**Locating the biaxial strain in the (001) plane at which HfTaC2 (Cm) reached the desired density**

In this section, the biaxial strain in the (001) plane was sought at which the density of HfTaC2 (Cm) reached 13.684 g/cm³ to within 0.030 g/cm³. The runs were made with PBE in VASP. Calculations could be performed at -3, -2, -1 and 0 %, and at these settings alone.

The value obtained in the first run, at 0 %, was 13.483 g/cm³. The current result was too low. As stretching a crystal usually lowers its density, the setting was moved to -2 %, where the value came out at 13.899 g/cm³.

A straight line through the two most recent runs met the target at roughly -1.0 %. Since -1 % was the nearest available setting, it was taken next. It gave 13.690 g/cm³. With this value inside the tolerance, the search was complete after three runs.